**Matching a set band gap within a group of films with (010) faces**

Goal: a band gap of 3.1 eV ± 0.2 eV among 17 films with (010) faces. Candidates are calculated one by one (r2SCAN+D3(BJ), the unnamed code).

Each candidate's mean nearest-neighbour distance, taken from earlier calculations, is listed below.

| candidate | crystal structure | film | mean nearest-neighbour distance (Å) |
|---|---|---|---|
| SrAgBiSe3(010) | P2_1/m | 10.4 Å | 2.7401 |
| HfTaNbC3(010) | Imm2 | 4.5 Å | 2.1652 |
| SiGeSnN4(010) | P2_1/m | 7.8 Å | 1.7695 |
| YTaO4(010) | P2/c | 11.1 Å | 1.9530 |
| AlGaInAs3(010) | Imm2 | 4.2 Å | 2.4280 |
| LaSbO4(010) | Pbcn | 12.9 Å | 2.0240 |
| ScTaO4(010) | P2/c | 11.3 Å | 1.9274 |
| Sc4AlGaN6(010) | C2/m | 9.2 Å | 2.0523 |
| ZrTiSi2(010) | Pmn2_1 | 20.1 Å | 2.5074 |
| Nb2As3P(010) | Cm | 10.0 Å | 2.5268 |
| BaSe2(010) | C2/c | 7.2 Å | 2.6790 |
| SiGeO4(010) | Cmmm | 12.2 Å | 1.7848 |
| Nb2O5(010) | Pmmn | 12.9 Å | 1.8578 |
| Zn2SiO4(010) | Pbam | 9.4 Å | 1.8234 |
| Ga2SiGeO7(010) | Cm | 12.2 Å | 1.7221 |
| In5AsP3N(010) | Imm2 | 6.1 Å | 2.4275 |
| NbAlO4(010) | Pbcn | 5.6 Å | 1.7928 |

The choice is guided by earlier results for films with (010) faces: a larger mean nearest-neighbour distance mostly means a smaller band gap.

1. The first run, for Sc4AlGaN6(010), gives 1.3 eV.
2. Below the target, so a smaller mean nearest-neighbour distance is needed: Ga2SiGeO7(010), at 1.7221 Å, gives 3.0 eV.

So this crystal is the one sought.